A maximum zone-centre phonon frequency without LO shift of 313.67 cm⁻¹, within 10.00 cm⁻¹, is looked for among 12 crystals that contain sulfur. Candidates are calculated singly with PBE in SIESTA.

The mean nearest-neighbour distance of each candidate, known from earlier calculations, is listed in the table below.

```
candidate	structure	mean nearest-neighbour distance (Å)
Li2TaNbS6	R3	2.37
NaLuS2	R-3m	2.76
MnHgS2	P-4m2	2.46
Hg2SeS	P-4m2	2.64
YTiSO2	P4/mmm	2.20
WSnS5	I4mm	2.34
SrLi4S2Br2	P4/mmm	2.57
Na4Cd2CS2	P4/mmm	2.63
MgS	zinc blende	2.48
CdHgS2	P-4m2	2.56
Mg3TeSeS	Imm2	2.60
BaHgS2	R-3m	2.56
```

The candidates were chosen with the help of a trend seen in earlier results for crystals that contain sulfur: where the mean nearest-neighbour distance is larger, the maximum zone-centre phonon frequency without LO shift is mostly lower. The search is started with Mg3TeSeS. Its maximum zone-centre phonon frequency without LO shift is found to be 331.65 cm⁻¹. With the result above the target, Na4Cd2CS2 is calculated next, as its mean nearest-neighbour distance of 2.63 Å is larger. This yields 309.98 cm⁻¹. This crystal is therefore the one that was sought, and the search ends after two runs.